Band gap of Cd5HgS6 (Cm) as a function of biaxial strain in the (001) plane

The aim is to find the biaxial strain in the (001) plane at which Cd5HgS6 (Cm) has a band gap of 0.654 eV, within 0.004 eV. Method: PBEsol in VASP 6.6.1. The available settings are 0, +0.5, +1 and +1.5 %, and no others can be run.

First run: 0 %, result 0.666 eV.

Starting at the extreme setting left a value that is too high. Every remaining setting lies on one side. The next run uses +0.5 % and gives 0.647 eV.

No setting meets the target. 0 % and +0.5 % are neighbours, and the target lies between their results, but neither is within the tolerance. The closest is +0.5 %, with 0.647 eV. A straight line between the two results reaches 0.654 eV at about +0.32 %.